# The pressure at which TaInSe4 (P-6m2) reaches a set mean nearest-neighbour distance

The task is to find the pressure at which the mean nearest-neighbour distance of TaInSe4 (P-6m2) reaches 2.6604 Å, within 0.0007 Å. Calculations with PBE+D3(BJ) in GPAW 26.7.0 answer this. Calculations are available only at 0, 0.5, 1 and 2 GPa.

At 0 GPa, the first run gives 2.6742 Å.

A result that is too high calls for a change of setting. The change is chosen because pressure usually brings the atoms closer together. 1 GPa is taken next. It yields 2.6668 Å.

The last two runs define a straight line. It meets the target at about 1.86 GPa. The next run is at 2 GPa, the nearest available setting, and gives 2.6600 Å.

This value is close enough to the target. The search is complete.